Ba2HfGeO6 (P4/mmm): band gap against strain along [100] under uniaxial stress

Which strain along [100] under uniaxial stress brings the band gap of Ba2HfGeO6 (P4/mmm) to 1.720 eV, within 0.005 eV? PBEsol calculations in CP2K give the answer. Runs are possible only at -2, -1, 0, +1 and +2 %.

The search starts at 0 %, which gives 1.702 eV. This is below the target. With a single run the direction is unclear, so +1 % is tried next: 1.664 eV. The last step moved away from the target, so the search turns to −1 %, on the other side. It gives 1.719 eV. This is within tolerance of the target, so the search ends.